The goal is a mean nearest-neighbour distance of 3.1443 Å for Hf (hcp), within 0.0020 Å, by adjusting the pressure. The runs below were done with CHGNet 0.3.0 in the chgnet package. Of all the settings one might want, only 0, 1, 2 and 4 GPa can actually be computed.

At 1 GPa the result is 3.1540 Å.

The value so far is too high. Since pressure usually brings the atoms closer together, the next setting to try is 4 GPa, which gives 3.1182 Å.

The linear estimate from the last two runs is about 1.8 GPa. The nearest setting I can use is 2 GPa, and it gives 3.1433 Å.

That counts as a match for the target, and the search is finished after three runs.